Tuning the mean nearest-neighbour distance of Si5Ge3Sn2 (R3m) by strain along [0001] under uniaxial stress

The aim is to find the strain along [0001] under uniaxial stress at which Si5Ge3Sn2 (R3m) has a mean nearest-neighbour distance of 2.3963 Å, within 0.0020 Å. Method: LDA in CP2K 2026.2. The available settings are -2.4, -1.2, 0, +1.2 and +2.4 %, and no others can be run.

The search starts at 0 %, with a result of 2.4071 Å. The current value is too high. It is known that stretching a crystal usually moves its atoms apart. This points to −1.2 %, and the run there gives 2.3967 Å. This meets the target of 2.3963 Å within the tolerance, and the search ends after two runs.